Calculations with MACE-MPA-0, performed in MACE, were used to establish at which share of O replaced by S the mean nearest-neighbour distance of CaZnO2 (Pmmn) came to 2.2244 Å within a tolerance of 0.0100 Å. The calculations were restricted to 0, 25, 50, 75 and 100 %, and no other settings were available.

A first calculation was carried out at 50 % and gave 2.2900 Å. The result exceeded the target. With only one run, the direction of change was not yet known, so a further run was made at 0 %, which gave 2.1995 Å. A linear estimate from the last two runs placed the target near 14 %. The run was made at the closest available setting, 25 %, and gave 2.2284 Å. This met the target of 2.2244 Å within the tolerance, and no further runs were made.